Identifying a crystal with a specified volume per atom among crystals that contain hafnium

This section reports on a search among 11 crystals that contain hafnium for one with a volume per atom of 15.86 Å³, with a tolerance of 0.20 Å³. Each candidate is calculated in turn with r2SCAN in VASP 6.6.1.

The table below gives the known mean atomic mass for every candidate.

```
candidate	structure	mean atomic mass (u)
HfCrN2	P-3m1	64.6
HfTiO4	Pc	48.4
Hf3TiAl2C2	P-3m1	82.7
ZrHf2VO8	Cmmm	52.3
HfTaPd2Si4	Pm	85.6
HfRuSi	P-62m	102.5
HfCo2NiSi4	Pm	58.4
HfWO4	Pmmm	71.1
Ba2HfRuO6	P4/mmm	65.0
Hf2GeSnO8	Imm2	56.4
HfAlC2	P4/mmm	57.4
```

The choice among the candidates draws on earlier results for crystals that contain hafnium, in which those with a higher mean atomic mass mostly also have a larger volume per atom.

The search started from HfWO4, for which the calculated volume per atom is 11.90 Å³.

The result lies below the target. Accordingly, HfTaPd2Si4 was selected, whose mean atomic mass of 85.6 u is higher. Its calculation yielded 15.87 Å³.

The result matches the target of 15.86 Å³, so this is the crystal that was looked for.